The question is at which biaxial strain in the (001) plane the density of BaHf2PbO6 (P4/mmm) reaches 9.245 g/cm³, within 0.020 g/cm³. I answer it with PBE calculations in the unnamed plane-wave code. The protocol allows runs at -2.4, -1.6, -0.8 and 0 % and at no other settings.

The first run, at -0.8 %, gives 9.131 g/cm³.

So far the value is too low. It is known that stretching a crystal usually lowers its density. I therefore choose -1.6 % as the next setting and obtain 9.237 g/cm³. That meets the target of 9.245 g/cm³ within the tolerance, and the search ends after two runs.